# Determination of the share of Se replaced by Te that yields a target volume per atom in SnPbSeS (P4/mmm)

This study seeks the share of Se replaced by Te that brings the volume per atom of SnPbSeS (P4/mmm) to 28.12 Å³, within 0.10 Å³, by means of PET-OMAD-S calculations with UPET. The available runs are restricted to settings of 0, 25, 50, 75 and 100 %.

A first calculation is made at 50 %, giving 27.51 Å³. Because the value is too low and one run alone does not reveal which way to proceed, a second calculation at 75 % is carried out. It returns 28.09 Å³. This falls within the tolerance, and the search is accordingly concluded.